**Setting the biaxial strain in the (001) plane to reach a chosen strain normal to the plane in ZrTiSi3Ge (C2)**

For ZrTiSi3Ge (C2), we search for the biaxial strain in the (001) plane that brings the strain normal to the plane to -0.890 %. A result within 0.100 % counts as a match. The method is SevenNet-0, and the program is SevenNet. Only the following settings are possible for the runs: -2, -1, +1 and +2 %.

We start at -1 %. The result is 0.487 %. The value so far is too high. We know that a crystal that is stretched in a plane usually gets thinner across it. So the next run used +2 %. It gave -0.942 %. That is close enough to the target of -0.890 %. The search stops here. Between the runs, interpolation gives about +1.89 % for exactly -0.890 %.